# Search over thickness of a film with (11-20) faces for a prescribed density of states near the Fermi level in ZrTiN2 (P-6m2)

The aim is to find the thickness of a film with (11-20) faces at which the density of states near the Fermi level of ZrTiN2 (P-6m2) equals 0.556 states/eV per atom to within 0.006 states/eV per atom. Calculations were performed with PBE in Quantum ESPRESSO. Within this data set, the setting takes the values 4.6, 6.2, 7.7 and 9.2 Å only.

The first run, at 9.2 Å, gives 0.520 states/eV per atom. An end setting was used first and its value is too low. Only one side is left to search, and 7.7 Å comes next, with 0.542 states/eV per atom. The target has not yet been reached in this direction. A run further on, at 6.2 Å, gives 0.557 states/eV per atom. This value lies within the tolerance of the target, and the search stops here.